Among 12 crystals of two elements, I'm looking for one whose band gap comes to 3.2 eV, within 0.2 eV. Method: G0W0@PBE in VASP 6.6.1, one candidate per run. The geometries used here were relaxed with r2SCAN+D3(BJ) first.

Here is the known mean atomic mass for every candidate:

```
candidate         mean atomic mass (u)
TeI (C2/m)                      127.25
PbBr4 (P-43m)                   105.36
LiCl (CsCl type)                 21.20
BeCl2 (Ibam)                     26.64
TiCl4 (C2/c)                     37.93
BaS2 (I4/mmm)                    67.15
HgBr2 (Cmc2_1)                  120.13
SnI4 (P-43m)                    125.26
TiCl4 (P2/c)                     37.93
HfS2 (CdI2 type)                 80.87
CdCl2 (R-3m)                     61.10
SnBr4 (P-43m)                    87.67
```

Past results on crystals of two elements point one way. A higher mean atomic mass usually comes with a smaller band gap, and that helps decide what to try.

HgBr2 goes first and comes out at 3.8 eV. Too high. Going to a higher mean atomic mass, I picked TeI (127.25 u), which gives 1.4 eV. The last two results, joined by a straight line, point to a mean atomic mass of about 121.91 u. Among the candidates left, SnI4 is nearest, with 125.26 u, and gives 2.5 eV. Nothing found after three runs. The goal was 3.2 eV, and the results point to a mean atomic mass somewhere between 120.13 u and 125.26 u. No candidate left to try sits in that range. The nearest value came from HgBr2, with 3.8 eV.